This section records a search for the pressure at which the minimum direct gap of NbAlO4 (P-4m2) equals 2.48 eV to within 0.01 eV. All runs used MS2 in VASP 6.6.1. I had relaxed the crystal structures with PBEsol before these calculations. My runs can be set up at 0, 5, 10 and 20 GPa and nowhere else.

A first calculation at 0 GPa gives 2.43 eV.

At the extreme setting used first, the result was too low. I therefore turned to the remaining side and ran 5 GPa, which gives 2.48 eV.

I accepted this value, since it lies within the tolerance, and made no further runs.